I ask which of 10 films that contain indium has an electron affinity of 3.975 eV, within 0.030 eV, and calculate the electron affinity one candidate at a time with HSEsol in VASP 6.6.1. All structures were relaxed with PBE prior to the calculations reported here. I start from the band gap values of the candidates, known from earlier calculations and collected in the following table.

```
candidate          crystal structure                    film  band gap (eV)
GaIn2SbAs2(11-20)               P3m1                   8.8 Å          1.347
InCuO2(11-20)               P6_3/mmc                   8.4 Å          1.427
YIn2N3(010)                     Immm                   9.7 Å          1.181
AlInSbP(11-20)                  P3m1                   4.3 Å          2.377
Ga4InAs5(100)                   Imm2                   4.1 Å          2.206
InAs(110)                zinc blende                  17.5 Å          0.846
YScInN3(010)                       –   7 Å, Y at the surface          2.244
LaInCu2O4(11-20)                   –  8 Å, In at the surface          2.707
In3SbAsP(11-20)                 P3m1                   8.9 Å          1.368
InP(110)                 zinc blende                  12.6 Å          1.673
```

Since earlier results for films that contain indium mostly pair a larger band gap with a smaller electron affinity, I use the band gap to pick which candidate to try.

The first candidate is InCuO2(11-20), for which I obtain 4.113 eV.

With the result above the target, I move to Ga4InAs5(100), whose band gap of 2.206 eV is larger. The calculation gives 3.518 eV.

Drawing a straight line through the two most recent results, I place the target at a band gap of about 1.608 eV. Among those left, InP(110) (1.673 eV) lies nearest and gives 3.977 eV.

This crystal matches the target of 3.975 eV within the tolerance, so it is the one I was looking for. The search took three runs.